This search concerned the strain along [110] under uniaxial stress needed for GaP (zinc blende) to reach a minimum optical phonon frequency of 369.7 cm⁻¹, within 0.3 cm⁻¹. The minimum optical phonon frequency was calculated with LDA, using SIESTA 5.4.2. Runs were possible at -2, -1, +1 and +2 % and at no intermediate or further settings.

Starting at +1 %, the first result was 364.2 cm⁻¹. The value lay below the target, but one run did not indicate the direction of change. A second run at +2 % gave 359.9 cm⁻¹.

Drawing a straight line through the last two results placed the target near -0.3 %. The closest setting available was -1 %, and it gave 369.1 cm⁻¹. That step moved towards the target without reaching it, and a run further on, at -2 %, gave 369.8 cm⁻¹. That value was close enough to 369.7 cm⁻¹, and no further runs were made. In total the search took four runs.